Matching a target Young's modulus within crystals of space group Imm2

Which of 15 crystals of space group Imm2 comes to a Young's modulus of 287.0 GPa, give or take 9.0 GPa? To find out, MACE-MPA-0 calculations in MACE are run for one candidate at a time.

For each candidate the volume per atom is already known from earlier calculations, and these values are collected in the following table.

<table>
<tr><th>candidate</th><th>volume per atom (Å³)</th></tr>
<tr><td>Ga5Sb4As</td><td>28.565</td></tr>
<tr><td>Si4SnPbC4</td><td>14.113</td></tr>
<tr><td>CoNi2Si4Ge2</td><td>14.053</td></tr>
<tr><td>Zr2InMo2Te8</td><td>28.749</td></tr>
<tr><td>Co2NiCu</td><td>11.176</td></tr>
<tr><td>In3SbN2</td><td>20.609</td></tr>
<tr><td>CoPt</td><td>13.552</td></tr>
<tr><td>Nb2V2CN3</td><td>10.115</td></tr>
<tr><td>AlGa2In2N5</td><td>12.958</td></tr>
<tr><td>TaReTe2S2</td><td>23.268</td></tr>
<tr><td>AlIn4AsP4</td><td>25.915</td></tr>
<tr><td>Na2La2Sb2O</td><td>27.491</td></tr>
<tr><td>TaVN2</td><td>9.965</td></tr>
<tr><td>Al2CoPt2</td><td>14.045</td></tr>
<tr><td>Ge9Sn</td><td>24.416</td></tr>
</table>

The choice is guided by earlier results for crystals of space group Imm2, in which the Young's modulus mostly falls as the volume per atom rises.

First to be calculated is Zr2InMo2Te8, which comes out at 56.0 GPa.

Since the result lies below the target, the next candidate should have a smaller volume per atom. The crystal Nb2V2CN3, with 10.115 Å³, gives 285.1 GPa.

The value is close enough to the target of 287.0 GPa, so the search ends with this crystal.